## Tuning the in-plane stress of InAlN2 (P3m1) by biaxial strain in the (0001) plane

The in-plane stress of InAlN2 (P3m1) should reach 4.3 GPa within 0.5 GPa. The biaxial strain in the (0001) plane is varied to find the point. Method: SevenNet-0, program: SevenNet. The choice is limited to -1.5, -0.75, +0.75 and +1.5 %. Runs at other settings are not possible.

The first run is at −0.75 %. It gives −2.5 GPa. Current value: too low. Since more stretching needs more tensile stress, the search moves toward +0.75 %. The run at +0.75 % gives 2.4 GPa. The last two points on a straight line give about +1.33 % for the target. The run goes to +1.5 %, the nearest option, and gives 4.6 GPa. This is close enough. The search is complete after three runs.